**Tuning the volume per atom of AgAu2Pt3 (Amm2) through the share of Pt replaced by Pd**

Which share of Pt replaced by Pd puts the volume per atom of AgAu2Pt3 (Amm2) at 15.81 Å³, allowing 0.01 Å³ either way? Runs with PBEsol in the unnamed plane-wave code provide the answer. The calculations could be run only at 0, 33.3, 66.7 and 100 %.

At 66.7 %, the first calculation yields 15.75 Å³. So far the value is too low. To learn which way to move, we also run at 33.3 %. That gives 15.81 Å³. This result is close enough to the target of 15.81 Å³. The search is over after two runs.